Here it is shown how the thickness of a hydrogen-capped film with (001) faces can be found at which the band gap of Si (diamond) equals 1.61 eV to within 0.06 eV. Each run is a calculation with SCAN in VASP 6.6.1. Before these calculations, the crystal structures had been relaxed with PBE. Runs are restricted to a fixed set of settings, namely 4.1, 6.8, 9.6 and 12.3 Å.

A value of 1.97 eV is found in the first run, which is made at 6.8 Å. Here the result lies too high. To find out which way to go, a second run is needed, and it is made at 4.1 Å. A value of 2.53 eV is obtained. The last step went in the wrong direction, so the next run is made on the other side, at 9.6 Å. It gives 1.59 eV. The required accuracy has been reached, and the search is finished with three runs.